Goal: a longitudinal speed of sound of 5.95 km/s for ZnCo2Si (P4/mmm), within 0.04 km/s, by adjusting the share of Zn replaced by Cd. Calculations: r2SCAN, the unnamed code. Runs are possible at 0, 33.3, 66.7 and 100 % and at no other settings.

I started at 33.3 %, which gives 6.26 km/s. That is too high, and one run does not show which way to go, so I tried 66.7 %. It gives 6.03 km/s. That step went the right way but not far enough, so I went further, to 100 %. It gives 5.82 km/s. Between 66.7 % and 100 % there is no further setting to try, and neither result is close enough to 5.95 km/s. The nearer of the two is 66.7 %, at 6.03 km/s. If the result changed linearly between them, the target would be reached near 79 %.

Here are all the runs described above, in the order I made them.

| share replaced (%) | longitudinal speed of sound (km/s) |
|---|---|
| 33.3 | 6.26 |
| 66.7 | 6.03 |
| 100 | 5.82 |